Calculations with PBE in SIESTA were run on one candidate at a time to find which of 11 crystals that contain iron had a net spin moment per atom of 2.340 μB, within 0.070 μB.

Values of density of states near the Fermi level for each candidate, taken from earlier calculations, were as follows.

| candidate | DOS within 0.2 eV of the Fermi level (states/eV per atom) |
|---|---|
| TaFeSn2O6 (P4/mmm) | 0.2 |
| Fe3Co (Cu3Au type) | 1.2 |
| LiFeO2 (P6_3mc) | 0.4 |
| FeNi3 (P-6m2) | 1.2 |
| Nb2FeCoS2 (Pm) | 0.8 |
| Fe3Ir3AsP2 (Pm) | 0.5 |
| MnFeCoNi (Pmmm) | 0.9 |
| Fe3GeS4O (P-6m2) | 0.9 |
| AlFeNi2 (P4/mmm) | 0.8 |
| Fe2Co4SiSb (R-3m) | 0.6 |
| NbFePb2O6 (P4/mmm) | 0.2 |

In earlier results for crystals that contain iron, a larger net spin moment per atom was mostly found where the density of states near the Fermi level was higher. This trend guided the search.

For the first candidate, Nb2FeCoS2, the calculated net spin moment per atom was 0.551 μB. The result was below the target, so the next candidate had a higher density of states near the Fermi level. This was Fe3Co (1.2 states/eV per atom), which gave 2.382 μB. The candidate Fe3Co gave 2.382 μB, which met the target, and the search stopped after two runs.